**The Young's modulus across crystals of space group P4/mmm that contain oxygen: a search for a set value**

This search looks for a crystal with a Young's modulus of 171.37 GPa, within 3.00 GPa, among 13 crystals of space group P4/mmm that contain oxygen. Each candidate is calculated separately with MACE-MPA-0 as implemented in MACE 0.3.16.

The table below lists the formation energy of each candidate, taken from earlier calculations.

| candidate | formation energy (eV/atom) |
|---|---|
| Ba2Hf3PbO9 | -3.25 |
| SrAl2PbO6 | -2.37 |
| ZrHfPb2O6 | -2.62 |
| Ba4Hf5PbO15 | -3.36 |
| Ba2YNbO6 | -3.08 |
| Sr2ZrHfO6 | -3.44 |
| BaSrTaSnO6 | -2.69 |
| ZrGe2SnO6 | -1.63 |
| BaSrTa2O6 | -3.00 |
| SrMgO2 | -2.50 |
| K2TaNbO6 | -2.70 |
| LuTiSO2 | -2.38 |
| SrCaCu2O4 | -1.88 |

Earlier results show that for crystals of space group P4/mmm that contain oxygen the Young's modulus is mostly lower when the formation energy is higher. The choice of candidates follows this trend. For the first candidate, Ba4Hf5PbO15, the Young's modulus comes out as 236.46 GPa. This is above the target, so a crystal with a higher formation energy is taken next: SrMgO2, with a formation energy of -2.50 eV/atom. It gives 171.22 GPa. This lies within the tolerance, which identifies this crystal as the one sought.